### Finding the strain along [010] under uniaxial stress that gives TiB (Pnma) a target volume per atom

At which strain along [010] under uniaxial stress does the volume per atom of TiB (Pnma) reach 10.515 Å³, within 0.006 Å³? Calculations with r2SCAN in the unnamed plane-wave code answer this. Only the settings -1.5, -1, -0.5 and 0 % are available for the runs, so the answer has to be one of these.

The first run, at 0 %, gives 10.593 Å³. The value so far is too high. Since stretching a crystal usually gives it more volume, the next setting to try is -1 %, which gives 10.515 Å³. No more runs are needed, since this result is within the tolerance of the target.